### Searching among films that contain silver for a target work function

Which of these 10 films that contain silver has a work function of 3.6 eV, give or take 0.1 eV? We work through them one by one with PBEsol runs in the unnamed code.

From earlier calculations we already know the mean nearest-neighbour distance for every candidate. Here they are:

| candidate | crystal structure | film | mean nearest-neighbour distance (Å) |
|---|---|---|---|
| Cu3Ag5Au(110) | – | 12 Å, Cu at the surface | 2.6865 |
| Zr4AgAu(110) | P4/mmm | 6.9 Å | 2.8897 |
| Y4InAgHg2(11-20) | R-3m | 10.3 Å | 3.0801 |
| Li4InAg2Bi(11-20) | R3m | 7.0 Å | 2.7007 |
| AgPd3(100) | I4/mmm | 5.8 Å | 2.7221 |
| Li2CdAg(110) | – | 9 Å, Ag at the surface | 2.7421 |
| Cu2Ag3(101) | P4/nmm | 5.6 Å | 2.6079 |
| AlCoAg(110) | I4mm | 6.1 Å | 2.4393 |
| Ag2Mo3(100) | C2/m | 20.4 Å | 2.5542 |
| LiAg3(10-11) | P6_3/mmc | 10.1 Å | 2.7295 |

Among films that contain silver, a larger mean nearest-neighbour distance mostly goes with a smaller work function in earlier results. We use that to guide the choice.

The first run is AgPd3(100), giving 5.1 eV. Too high, so we chose Y4InAgHg2(11-20), with a larger mean nearest-neighbour distance of 3.0801 Å. It gives 3.6 eV. That matches 3.6 eV within the tolerance, so this is our crystal.